For Mo (bcc), where does the Drude plasma energy hit 9.236 eV, to within 0.030 eV, as we vary the pressure? We find out with PBEsol in Elk. What we have to work with is a fixed set of settings, namely 0, 5, 10 and 15 GPa.

First we try 0 GPa. That gives 8.842 eV. An extreme setting was tried first, and its value is too low. The search therefore moves to the remaining side, starting with 5 GPa, which yields 9.033 eV. The linear estimate from the last two runs is about 10.3 GPa. We take 10 GPa, as close as we can get, which gives 9.218 eV. That is close enough, and with three runs made the search is finished.